Sought here is the share of S replaced by Cl that gives HfS2 (CdI2 type) a lattice parameter c of 5.862 Å within 0.005 Å. The values come from PBE+D3(BJ) in the unnamed plane-wave code. Sampling is restricted to 0, 5.56, 12.5 and 25 %, with nothing in between.

With 12.5 % as the starting point, the value is 5.836 Å. That is too low, and one run does not show which way to go, so a second run follows at 25 %. It gives 5.860 Å. This falls within the tolerance, so the search for 5.862 Å ends with two runs.